For InCuSeS (P1), the question was at which share of Se replaced by Te its formation energy would equal -0.4167 eV/atom, to within 0.0070 eV/atom. Runs with PET-OMat-S+D3(BJ) in UPET were made to answer it. Only the settings 0, 25, 50, 75 and 100 % were available for the runs.

The search began at 50 %, which gave -0.3747 eV/atom. The value was too high. Since one run alone did not show which way to go, a second run followed at 25 %, giving -0.3966 eV/atom.

Drawing a straight line through the last two results placed the target near 2 %. The closest setting available was 0 %, and it gave -0.4330 eV/atom. Although the target of -0.4167 eV/atom fell between the results for the neighbouring settings 0 % and 25 %, both missed it by more than the tolerance. The best of them was 0 %, which gave -0.4330 eV/atom. A linear estimate put the target at about 11 %.